### Which pressure brings GaB2AsN2 (P3m1) to the wanted volume per atom?

Our target is a volume per atom of 10.497 Å³ for GaB2AsN2 (P3m1), within 0.030 Å³. We vary the pressure and calculate each setting with PBE in VASP. We restrict the search to 0, 2.5, 5, 7.5 and 10 GPa, since the setup allows runs at these settings only.

Our first run uses 0 GPa and returns 10.627 Å³.
The current value is too high, and pressure lowers the volume per atom. The next run therefore uses 2.5 GPa and returns 10.480 Å³.
The value is close enough to 10.497 Å³, so no further runs follow.
An interpolation between the runs puts the exact value of 10.497 Å³ at about 2.21 GPa.